At which pressure would the volume per atom of CaS (rock salt) come to 21.440 Å³, within 0.090 Å³? We answered this with PBE+D3(BJ) runs in CP2K. Runs were possible only at 0, 1.5, 3 and 6 GPa.

The search began at 0 GPa, with a result of 22.389 Å³. Because pressure lowers the volume per atom, and the value so far was too high, we moved to 3 GPa. It gave 21.412 Å³. That result lay close enough to the target of 21.440 Å³, so no further runs were made.